Screening crystals of space group R32 by formation energy

Goal: a formation energy of −3.0774 eV/atom, within 0.1000 eV/atom, among 11 crystals of space group R32. Candidates are calculated singly with PBEsol in VASP. Previous calculations supply the mean nearest-neighbour distance for all candidates. They are collected in the following table.

| candidate | mean nearest-neighbour distance (Å) |
|---|---|
| NaLiBi2O6 | 2.083 |
| ScInO3 | 2.096 |
| MgTiO3 | 1.968 |
| LaLu2YO6 | 2.175 |
| CaZrGa2O6 | 1.992 |
| Zr3Ta2Al | 2.993 |
| W3PN2 | 2.184 |
| InFeO3 | 2.025 |
| ZrAl2PbO6 | 1.971 |
| Cr6Ge5P | 2.359 |
| ScGaO3 | 1.994 |

For crystals of space group R32, earlier results link mean nearest-neighbour distance and formation energy: where the mean nearest-neighbour distance is larger, the formation energy is mostly higher. This trend guides the choice.

We start with NaLiBi2O6 and obtain −1.2096 eV/atom.

Too high, so we move to a smaller mean nearest-neighbour distance. For MgTiO3, with 1.968 Å, the result is −3.0231 eV/atom.

This is the crystal sought. It was found after two runs.